### Which pressure brings the bulk modulus of Ga2CdS4 (I-4) to a set value

The task is to find the pressure at which the bulk modulus of Ga2CdS4 (I-4) reaches 47.1 GPa, within 1.0 GPa. We answer it with PBEsol calculations in VASP. Here the available settings are 0, 1.5, 3 and 6 GPa, and results exist for no others.

A first calculation at 0 GPa yields 41.2 GPa. We started at one end of the available settings, and the value there is too low. Only the settings on the opposite side can help, so the next run uses 3 GPa and yields 54.2 GPa.

The linear estimate from the last two runs is about 1.4 GPa, so the next run is at the nearest available setting, 1.5 GPa. It gives 47.8 GPa. The search is finished after three runs, since 47.8 GPa at 1.5 GPa meets the target of 47.1 GPa.